### Matching a wanted transverse speed of sound within a set of crystals of space group Imm2 that contain sulfur

Among 11 crystals of space group Imm2 that contain sulfur, one with a transverse speed of sound of 1.72 km/s, within 0.05 km/s, is sought. Calculations with PET-OMat-S in UPET 0.3.1 are run one candidate at a time. The table below shows the volume per atom for each candidate. The values come from earlier calculations.

| candidate | volume per atom (Å³) |
|---|---|
| Cu2GeTeS2 | 21.328 |
| Hg5TeSe3S | 31.202 |
| Cd5Se4S | 29.106 |
| MgHg2S3 | 25.557 |
| ZnCd2Hg2S5 | 25.177 |
| Zn3SeS2 | 21.283 |
| Hg5TeSe2S2 | 30.393 |
| Be4CdSe4S | 18.861 |
| Ga2Se2S | 25.375 |
| Mg4CdSe4S | 26.752 |
| MgCd2Te2S | 31.695 |

Earlier results for crystals of space group Imm2 that contain sulfur show a trend. Those with a larger volume per atom mostly have a lower transverse speed of sound. We use this to guide the choice.

The search begins with Hg5TeSe2S2. Its transverse speed of sound is 1.36 km/s. This is too low, so the next candidate has a smaller volume per atom: Mg4CdSe4S, with 26.752 Å³. It gives 2.14 km/s. A straight line through the last two results puts the target at a volume per atom of about 28.713 Å³. Of the candidates left, Cd5Se4S comes nearest, with 29.106 Å³. It gives 1.73 km/s. The result is close enough to the target of 1.72 km/s. This crystal is the answer, found after three runs.